TiN (rock salt): strain along [110] under uniaxial stress required for a target mean nearest-neighbour distance

Search over the strain along [110] under uniaxial stress for TiN (rock salt), target mean nearest-neighbour distance 2.1007 Å, tolerance 0.0010 Å. Method PBE, program CP2K 2026.2. Available settings for the runs: -3.6, -2.4, -1.2 and 0 %. No other values can be run.

Run 1, at -1.2 %, gives 2.1173 Å.

With the value too high, -3.6 % is taken next, since stretching a crystal usually moves its atoms apart. Obtained: 2.1013 Å.

The target was 2.1007 Å, and this result is within tolerance. Done.